Which of 13 films with (001) faces has an ionisation energy of 4.57 eV, to within 0.10 eV? We calculate the ionisation energy for one candidate at a time, using r2SCAN in GPAW. Before these calculations, the crystal structures were relaxed with a different method, PBEsol. Earlier calculations provide the following values of the band gap for the candidates.

```
candidate,crystal structure,film,band gap (eV)
BiVO4(001),I4_1/a,8.7 Å,2.1
AgCl(001),rock salt,13.6 Å,1.5
KH(001),–,"11 Å, K at the surface",3.6
TlHgSe(001),–,"7 Å, Tl at the surface",0.7
CsI(001),rock salt,15.3 Å,4.6
Hf3Se2O4(001),–,"8 Å, Se at the surface",1.3
Cu4Au2S3(001),–,"8 Å, Au at the surface",1.1
PbTe(001),rock salt,9.6 Å,1.0
KHgSe(001),–,"7 Å, K at the surface",1.2
PbSe(001),rock salt,9.3 Å,0.9
YN(001),–,"7 Å, Y at the surface",0.7
BaI2(001),Pnma,21.1 Å,3.7
Li2Cu4S3(001),–,"8 Å, Li at the surface",0.7
```

A helpful pattern from earlier results on films with (001) faces is that a larger band gap usually comes with a higher ionisation energy. We follow it when choosing.

We start with YN(001), whose ionisation energy comes out as 3.27 eV.

Too low. Following the rule of thumb, we move to a larger band gap and try BiVO4(001) (2.1 eV), which gives 7.43 eV.

Fitting a straight line to the last two results, we expect the target near a band gap of 1.1 eV. We try Cu4Au2S3(001), the nearest remaining candidate at 1.1 eV, and get 4.71 eV.

A linear estimate from the last two results suggests a band gap of about 1.0 eV. Among those left, PbTe(001) is nearest at 1.0 eV. Its result is 4.56 eV.

That is close enough to the target of 4.57 eV, so the search ends with this crystal.